The aim is to find the pressure at which the density of ZnIn2O4 (Pnma) reaches 6.61 g/cm³, to within 0.02 g/cm³. The density is calculated with SevenNet-0 in SevenNet 0.13.0. Calculations are available only at the following settings: 0, 1.5, 3, 4.5 and 6 GPa.

Starting at 0 GPa, the result is 6.31 g/cm³. The next run uses 3 GPa and gives 6.53 g/cm³. This choice follows from the value so far being too low, since pressure raises the density. A linear estimate based on the last two runs gives about 4.1 GPa. Taking the nearest available setting, 4.5 GPa, the result is 6.62 g/cm³. That is close enough to 6.61 g/cm³, and no further runs are made. In total three runs were needed.